**Screening crystals of three elements by band gap**

Among 13 crystals of three elements, which one reaches a band gap of 0.614 eV, within 0.100 eV? Calculations with HSE06 in VASP go through them one at a time. The geometries come from an earlier relaxation with PBEsol.

For every candidate, the mean atomic mass is known in advance, as the table shows.

<table>
<tr><th>candidate</th><th>structure</th><th>mean atomic mass (u)</th></tr>
<tr><td>TiSiC2</td><td>R3m</td><td>25</td></tr>
<tr><td>BaInP</td><td>P6_3/mmc</td><td>94</td></tr>
<tr><td>GaAgSe2</td><td>P-4m2</td><td>84</td></tr>
<tr><td>TiMoN2</td><td>Pmm2</td><td>43</td></tr>
<tr><td>TaNbO5</td><td>Pmm2</td><td>51</td></tr>
<tr><td>GaAlAs2</td><td>Cm</td><td>62</td></tr>
<tr><td>RbRe2O6</td><td>Fd-3m</td><td>62</td></tr>
<tr><td>Sr4GeBr4</td><td>P-43m</td><td>83</td></tr>
<tr><td>ZrHf3N4</td><td>Pm-3m</td><td>85</td></tr>
<tr><td>RbHO</td><td>P2_1/m</td><td>34</td></tr>
<tr><td>Y5InN6</td><td>P2/m</td><td>54</td></tr>
<tr><td>B3SbP2</td><td>Imm2</td><td>36</td></tr>
<tr><td>Ta4AsP3</td><td>C2</td><td>111</td></tr>
</table>

Previous results for crystals of three elements point to a simple pattern. Where the mean atomic mass is higher, the band gap is mostly smaller, and the search follows that.

For the first candidate, ZrHf3N4, the calculated band gap is 0.000 eV.

The result is below the target. Moving to a lower mean atomic mass, we try Sr4GeBr4 (83 u), which gives 0.596 eV.

This crystal meets the target, so the search is done.